### Finding the biaxial strain in the (0001) plane that gives WMo3Se5S3 (P3m1) a set effective hole mass

We calculate the effective hole mass of WMo3Se5S3 (P3m1) with PBE+D3(BJ) in VASP 6.6.1 at several values of the biaxial strain in the (0001) plane until it equals 0.83 mₑ within 0.01 mₑ. The search is restricted to the settings 0, +0.8, +1.6 and +2.4 %.

First, at +2.4 %, the result is 0.78 mₑ. With the extreme setting the value is too low, which leaves settings on one side only. +0.8 % comes next and gives 0.90 mₑ.

The last two runs, joined by a straight line, point to about +1.73 %. At +1.6 %, the closest available, the result is 0.83 mₑ. The result is close enough to 0.83 mₑ, so the search is complete after three runs.